At which biaxial strain in the (0001) plane does the volume per atom of Cs6Cl4O (R-3c) reach 39.58 Å³, within 0.10 Å³? We answer this with MACE-MPA-0 calculations in MACE. Only the settings -2, -1, 0, +1 and +2 % are available, so the search is limited to these values.

Run one is at 0 %. It gives 40.79 Å³.

So far the result is too high. We know that stretching a crystal usually gives it more volume, so the next run uses -2 %. It gives 39.59 Å³.

The result matches the target within the tolerance, so we stop here.